We want to know at which biaxial strain in the (001) plane the volume per atom of Ta (bcc) comes to 18.28 Å³, allowing a deviation of 0.01 Å³. Calculations with spline MEAM in LAMMPS 22 Jul 2025 give the answer. The set of allowed settings is limited to -0.5, 0, +0.5 and +1 %.

The first run, at 0 %, gives 18.35 Å³. We know that stretching a crystal usually gives it more volume. With the current value too high, this points to -0.5 % as the next setting, which gives 18.28 Å³. That is close enough to 18.28 Å³, and no further runs are needed.